We search 8 crystals of space group C2/c for a transverse speed of sound of 1.90 km/s, within 0.05 km/s. One candidate is calculated at a time, with PBE in the unnamed plane-wave code. Earlier calculations provide the mean nearest-neighbour distance for all candidates, as listed here.

| candidate | mean nearest-neighbour distance (Å) |
|---|---|
| ScNbO4 | 1.936 |
| YTaO4 | 1.971 |
| Sr2Ca | 4.089 |
| LaTaO4 | 1.992 |
| LuTaO4 | 1.966 |
| NaLiAg2O2 | 2.110 |
| Ba2MnO3 | 2.244 |
| ScTaO4 | 1.950 |

Earlier results for crystals of space group C2/c show that those with a larger mean nearest-neighbour distance mostly have a lower transverse speed of sound. This guides the choice.

1. Candidate 1 is ScNbO4, with a result of 3.11 km/s.
2. The result is above the target. Next is Sr2Ca, whose mean nearest-neighbour distance is larger, at 4.089 Å. It gives 1.61 km/s.
3. The result is below the target. Next is Ba2MnO3, whose mean nearest-neighbour distance is smaller, at 2.244 Å. It gives 2.31 km/s.

After three runs, the search stopped without a hit. The expected range for the mean nearest-neighbour distance is 2.244 Å to 4.089 Å. This follows from the results and the rule used to pick candidates. No untried candidate is inside this range. The best result was 1.61 km/s, for Sr2Ca.